There are 12 candidates, all crystals of four elements. The goal is a shear modulus of 76 GPa, with a tolerance of 1 GPa. Calculations use PET-OMat-S in UPET 0.3.1, one crystal at a time. The table lists the volume per atom for each candidate. The values come from earlier calculations.

```
candidate     structure  volume per atom (Å³)
AlIn5P2N4            Cm                 17.96
Zn4TeSe2S            Cm                 24.15
La2Zn3Pd4Ge3     P6/mmm                 18.89
Al3SbAsP           Imm2                 24.64
CoPd3Pt2Si3          Pm                 14.21
CsSnBrCl2        P4/mmm                 37.55
HfCoCu2Se4        I-42m                 22.90
Ba2TiSnO6          Amm2                 14.19
CdCuGe2P4           I-4                 21.02
GaCuSeS            P3m1                 21.29
Al4AsP2N            R3m                 18.74
Al2InAsN2         I-4m2                 15.99
```

Earlier results cover crystals of four elements. In these, the shear modulus is mostly lower where the volume per atom is larger. The search uses this as a guide.

The first candidate is Al3SbAsP. Its shear modulus comes out at 35 GPa. The result is too low. Next is Ba2TiSnO6, with a smaller volume per atom (14.19 Å³). It gives 76 GPa. This is the crystal sought. The search ends.